This entry searches for the biaxial strain in the (001) plane at which SiPbO3 (cubic perovskite) has a band gap of 8.03 eV, within 0.01 eV. All runs use LC-ωPBE in VASP. Geometries were not relaxed here. They were taken from a relaxation with r2SCAN. Runs are available only at -4.5, -3, -1.5 and 0 %.

First run: −4.5 %, giving 7.88 eV.

The first run sat at an extreme setting and came out too low. That leaves settings on one side only. −1.5 % is next. It gives 8.03 eV. This is within the tolerance. The search ends.